The question here is at which biaxial strain in the (001) plane the mean nearest-neighbour distance of LaIrSi3 (I4mm) reaches 2.507 Å, within 0.002 Å, and we answer it with PBEsol calculations in the unnamed plane-wave code. We're limited here, because the only settings available for a run are -2, -1, 0, +1 and +2 %.

Beginning at 0 %, the result is 2.524 Å.

The value so far is too high, and since stretching a crystal usually moves its atoms apart, the next setting to try is -2 %, which gives 2.506 Å. So -2 % is the setting we were after, with 2.506 Å against a target of 2.507 Å. That took two runs.